# Which of the films with (110) faces that contain sulfur has the wanted electron affinity

Among 9 films with (110) faces that contain sulfur, I looked for one with an electron affinity of 3.124 eV to within 0.090 eV, running HSE06 in VASP on one candidate after the other. The crystal structures were relaxed with PBEsol beforehand, and these calculations use those geometries.

For each candidate, the band gap from earlier calculations is as follows.

```json
[
  {"candidate": "PbSnS2(110)", "crystal structure": "P4/mmm", "film": "5.9 Å", "band gap (eV)": 2.0},
  {"candidate": "ZnS(110)", "crystal structure": "zinc blende", "film": "11.4 Å", "band gap (eV)": 3.6},
  {"candidate": "SnS(110)", "crystal structure": "rock salt", "film": "12.2 Å", "band gap (eV)": 1.1},
  {"candidate": "Pb2SeS(110)", "crystal structure": "P4/mmm", "film": "6.0 Å", "band gap (eV)": 2.0},
  {"candidate": "CdS(110)", "crystal structure": "zinc blende", "film": "8.2 Å", "band gap (eV)": 2.7},
  {"candidate": "Zn2SeS(110)", "crystal structure": "–", "film": "8 Å, S at the surface", "band gap (eV)": 3.1},
  {"candidate": "VGaS4(110)", "crystal structure": "Cmcm", "film": "16.9 Å", "band gap (eV)": 1.5},
  {"candidate": "Ti3Sn3Se2S10(110)", "crystal structure": "–", "film": "8 Å, Se at the surface", "band gap (eV)": 1.3},
  {"candidate": "SnSeS(110)", "crystal structure": "I4_1md", "film": "7.9 Å", "band gap (eV)": 1.5}
]
```

Earlier results for films with (110) faces that contain sulfur show that those with a larger band gap mostly have a smaller electron affinity. That guides the choice of the next candidate. Starting with Ti3Sn3Se2S10(110), the calculated electron affinity is 5.226 eV. The last result lies above the target. Going to a larger band gap, the choice is Zn2SeS(110) with 3.1 eV, giving 3.396 eV. Drawing a straight line through the last two results gives a band gap of roughly 3.4 eV. The closest remaining match is ZnS(110) at 3.6 eV, with a result of 3.113 eV. That result is within the tolerance of the target, so this is the crystal the search was after.